**Search over the biaxial strain in the (0001) plane for a specified volume per atom in Fe3CoNiPt (P3m1)**

This workflow searches for the biaxial strain in the (0001) plane that brings the volume per atom of Fe3CoNiPt (P3m1) to 11.079 Å³ (tolerance 0.020 Å³). Each run is an LDA calculation in VASP. The permitted settings are fixed at -2.25, -1.5, -0.75 and 0 %, and no other values can be requested.

A first calculation at 0 % returns 11.250 Å³.

At this point the result is too high. It is known that stretching a crystal usually gives it more volume, so the search moves to -0.75 %, obtaining 11.127 Å³.

The change was in the right direction but too small, so we go further, to -1.5 %, which yields 11.009 Å³.

Neither -1.5 % nor -0.75 % gives a result within the tolerance, although the target of 11.079 Å³ lies between their values and no setting exists between them. The best available is -0.75 % with 11.127 Å³. By straight-line interpolation, the target would be reached at about -1.06 %.